We wish to determine the thickness of a film with (010) faces for which Zn3HgS4 (Cm) has an electron affinity of 4.192 eV, allowing a tolerance of 0.020 eV. Each trial is a calculation with PBE, carried out in Quantum ESPRESSO 7.5. Only the settings 3.9, 5.9, 7.9 and 9.8 Å may be used for runs. Intermediate values are not accessible.

A first calculation at 5.9 Å gives a value of 4.016 eV. This is too low. With a single run the direction is not yet known, so a second run is made at 7.9 Å. It gives 4.157 eV. The last step went in the right direction but not far enough, so we go further, to 9.8 Å. This gives 4.206 eV. This lies within the tolerance of the target, and the search ends here after three runs.